The task is to find the biaxial strain in its plane at which GeSn2Se6 (single layer) has a maximum zone-centre phonon frequency without LO shift of 232.85 cm⁻¹, to within 2.00 cm⁻¹. The maximum zone-centre phonon frequency without LO shift is calculated with PET-OMat-S in UPET 0.3.1. Calculations can only be carried out at the following settings: 0, +1.5, +3 and +6 %.

At 0 %, the first calculation gives 263.60 cm⁻¹.

Next comes +1.5 %, which gives 257.29 cm⁻¹. It is chosen because the first run, made at the extreme setting, gave a value that was too high, so only settings on the opposite side are left to try.

A linear estimate based on the last two runs gives about +7.3 %. Running at the nearest setting, +6 %, yields 233.02 cm⁻¹.

That result is close enough to 232.85 cm⁻¹, and the search stops after three runs.

Here are all the runs in the sequence in which they were done.

| strain (%) | max. phonon at Γ, no LO shift (cm⁻¹) |
|---|---|
| 0 | 263.60 |
| 1.5 | 257.29 |
| 6 | 233.02 |